For AlInO3 (R3m), we search for the biaxial strain in the (0001) plane that brings the density to 5.839 g/cm³, accepting any result within 0.005 g/cm³. All runs use PBEsol in VASP. Runs are available at -1.5, -1, -0.5 and 0 % and at no other settings.

At 0 %, the starting point, the calculation yields 5.768 g/cm³. The value obtained so far is too low. Since stretching a crystal usually lowers its density, the next run uses -0.5 %, which gives 5.802 g/cm³.

From the last two results, a linear estimate places the target at roughly -1.04 %. The run at -1 %, the nearest available setting, yields 5.837 g/cm³. With this result inside the tolerance, we stop after three runs.